### Searching crystals of space group I4/mcm for a target volume per atom

This section looks for a crystal among 14 crystals of space group I4/mcm whose volume per atom is 12.257 Å³, within 1.000 Å³. Candidates are calculated one after another with AM05 in SIESTA. Below, each candidate is shown with its mean atomic mass, which is available in advance.

| candidate | mean atomic mass (u) |
|---|---|
| AuPb2 | 203.8 |
| SrZrO3 | 45.4 |
| Mo5Si3 | 70.5 |
| ZnSnO3 | 46.4 |
| CsPbI3 | 144.2 |
| ZnPbTe2 | 131.9 |
| LaAlO3 | 42.8 |
| SnPbO3 | 74.8 |
| KInTe2 | 102.3 |
| Li2Au | 70.3 |
| SrSnO3 | 50.9 |
| Cd2Au | 140.6 |
| V5SiB2 | 38.1 |
| CaSnO3 | 41.4 |

Among crystals of space group I4/mcm, a higher mean atomic mass has mostly gone with a larger volume per atom in earlier results, and the search uses this as a guide.

The search begins with KInTe2, which gives 34.944 Å³.

Since the value is above the target, a candidate with a lower mean atomic mass is chosen: V5SiB2, at 38.1 u. Its result is 10.947 Å³.

A linear estimate from the last two results gives a mean atomic mass of about 41.6 u. With 41.4 u, CaSnO3 is the closest of the remaining crystals, and it yields 12.830 Å³.

This crystal is the one that was looked for, found after three runs.